Finding the pressure that gives AlP (zinc blende) the wanted elastic constant C12

We seek the pressure at which AlP (zinc blende) attains an elastic constant C12 of 72 GPa to within 1 GPa, determining it through PBEsol calculations in VASP 6.6.1. Because runs can be performed only at 0, 1.5, 3 and 6 GPa, the discussion that follows is confined to these settings.

The opening run is made at 0 GPa and returns 66 GPa. A value that is too low at the very end of the range leaves only the settings on one side to be tried, and the search accordingly moved to 1.5 GPa, where the result was 73 GPa. As this result falls within the tolerance around the target of 72 GPa, the search stopped at this point. An interpolation between the runs places the exact value of 72 GPa at about 1.29 GPa.